The aim is to find which of 14 crystals that contain tellurium has an effective hole mass of 0.43 mₑ within 0.01 mₑ. Calculations with PBEsol in Quantum ESPRESSO treat the candidates one after the other.

We list the minimum direct gap of all candidates, taken from earlier calculations, in the table below.

```
candidate  structure  minimum direct gap (eV)
AlCuTe2        I-42d                      1.1
GaCuTe2        I-42d                      0.3
MgTe       NiAs type                      2.0
MgZn2Te3        P3m1                      1.3
KHgTe           C2/m                      0.5
Mg2TeSe         R-3m                      1.3
ZnBeTe2         P3m1                      1.8
CaTe       rock salt                      2.5
Zn5Te4S          R3m                      0.5
Ge2Pb3Te5       R-3m                      0.5
MgPbTeSe        P3m1                      1.4
Mg6Te5Se          Cm                      2.2
Zn5Te4Se         R3m                      0.7
Zn5TeSe4       I-4m2                      1.0
```

In earlier results for crystals that contain tellurium, crystals with a larger minimum direct gap mostly show a larger effective hole mass. The search relies on this trend.

Our first calculation, for Zn5TeSe4, gives 0.22 mₑ. The value falls short of the target. We therefore choose ZnBeTe2, whose minimum direct gap is larger at 1.8 eV, and obtain 0.30 mₑ. Since the result is too low, the next candidate has a larger minimum direct gap. Mg6Te5Se (2.2 eV) gives 0.43 mₑ. The crystal thus meets the target of 0.43 mₑ, and no further candidate is needed.